A set minimum direct gap sought among crystals that contain sulfur

Goal: among 15 crystals that contain sulfur, a crystal with a minimum direct gap of 1.469 eV (within 0.070 eV). Each candidate was run singly with WC in PySCF. The crystal structures had been relaxed with r2SCAN before these calculations.

Candidates, with their mean atomic mass already known:

| candidate | mean atomic mass (u) |
|---|---|
| K2P4S7 (C2/c) | 32.81 |
| CaS (rock salt) | 36.07 |
| Ba2TeS (R-3m) | 108.58 |
| ZnHgS2 (P6_3mc) | 82.52 |
| ZnS (zinc blende) | 48.72 |
| AgHgSI (Pmma) | 116.86 |
| ZnS (P6_3mc) | 48.72 |
| K2Bi4S7 (C2/c) | 87.58 |
| K2Sb4S7 (C2/c) | 60.74 |
| ZnAlInTe2S2 (C2) | 75.21 |
| K2As4S7 (C2/c) | 46.33 |
| InAgS2 (Pna2_1) | 71.70 |
| BaAg2SnS4 (I222) | 75.00 |
| ZnS (NiAs type) | 48.72 |
| Cd2HgS3 (P3m1) | 86.93 |

Previous results for crystals that contain sulfur had shown that the minimum direct gap was mostly smaller where the mean atomic mass was higher. This was used to pick candidates. The first crystal calculated was CaS, with a result of 3.487 eV. Result too high. Moved to a higher mean atomic mass with K2Bi4S7 (87.58 u): 1.484 eV. That matched the target of 1.469 eV within the tolerance, and the search among crystals stopped here.